### Screening crystals that contain magnesium for a target formation energy

Which of 9 crystals that contain magnesium has a formation energy of -2.77 eV/atom, within 0.08 eV/atom? We calculate the formation energy for one candidate at a time with PBE in Quantum ESPRESSO.

For each candidate, the volume per atom is known from earlier calculations. The table shows these values.

```
candidate            volume per atom (Å³)
LaMg2 (cubic Laves)                 28.30
MgO2 (Pa-3)                          9.80
MgSiO3 (C2/c)                       11.18
Mg3Sn2PbSe6 (C2/m)                  24.88
Y2MgGeS6 (P-6m2)                    23.74
MgZnSe2 (R-3m)                      20.10
MgBeO2 (Cm)                          9.46
YMgGaO4 (I4mm)                      11.73
MgHfO3 (I4/mcm)                     12.41
```

The search relies on a rule for crystals that contain magnesium. From earlier results, those with a larger volume per atom mostly show a higher formation energy. Candidate 1 is Y2MgGeS6, with a result of -1.24 eV/atom. The result is above the target. Next is MgHfO3, whose volume per atom is smaller, at 12.41 Å³. It gives -2.82 eV/atom. This is the one that was looked for. The search stops after two runs.